### YSc2InN4 (I-4m2): which biaxial strain in the (001) plane gave the mean nearest-neighbour distance we were after

We wanted to find the biaxial strain in the (001) plane at which YSc2InN4 (I-4m2) had a mean nearest-neighbour distance of 2.2569 Å, give or take 0.0007 Å. For that we ran PBE in VASP. Only the settings -2, -1, 0, +1 and +2 % are admissible for the calculations.

The first run, at 0 %, gave 2.2637 Å.

The value was above the target, but a single point did not show the direction, so we tried -1 % next and got 2.2670 Å.

We drew a straight line through the last two points, which hit the target near +2.1 %. We ran at +2 %, the closest setting we had, and got 2.2572 Å.

That landed within the tolerance, which ended the search.